## Setting the mean nearest-neighbour distance of BaSrHfTiO6 (P4/nmm) through the biaxial strain in the (001) plane

Target: a mean nearest-neighbour distance of 2.1451 Å for BaSrHfTiO6 (P4/nmm), within 0.0009 Å. The setting varied is biaxial strain in the (001) plane, and each run is carried out with PBEsol in VASP. The workflow supports runs at the following settings only: -2.25, -1.5, -0.75 and 0 %.

Starting at 0 % gives a value of 2.1506 Å. At this point the result is too high. It is known that stretching a crystal usually moves its atoms apart, so the search moves to −0.75 %, obtaining 2.1446 Å. The result is close enough to 2.1451 Å, and the search stops here after two runs.